Problem: find the biaxial strain in the (100) plane for which the calculated strain normal to the plane of Ca5Ga2As6 (Pbam) lies within 0.100 % of 1.266 %. Method: PET-OMAD-S, in UPET 0.3.1. Only the following settings are available for runs: -2.4, -1.2, +1.2 and +2.4 %.

A first calculation at −1.2 % yields 0.621 %. At this stage the value is too low. Physics helps with the next step: a crystal that is stretched in a plane usually gets thinner across it. We therefore choose −2.4 %, which gives 1.323 %.

The value falls within the tolerance, so no further runs are needed. In all, the search took two runs. Interpolated between the runs, the value would equal 1.266 % at roughly −2.30 %.